### Search over pressure for the wanted volume per atom of LiHgB2C2 (P-3m1)

The question for LiHgB2C2 (P-3m1) is at which pressure its volume per atom reaches 9.80 Å³, within 0.04 Å³. We are answering it with PBE+D3(BJ) calculations in GPAW 26.7.0. Runs are only possible at 0, 2, 4, 6 and 8 GPa.

First up is the run at 0 GPa, which gives 10.23 Å³. So far the result is too high. Since pressure lowers the volume per atom, we moved to 4 GPa next, and that gave 9.80 Å³. That is within the tolerance, so the search ends here after two runs.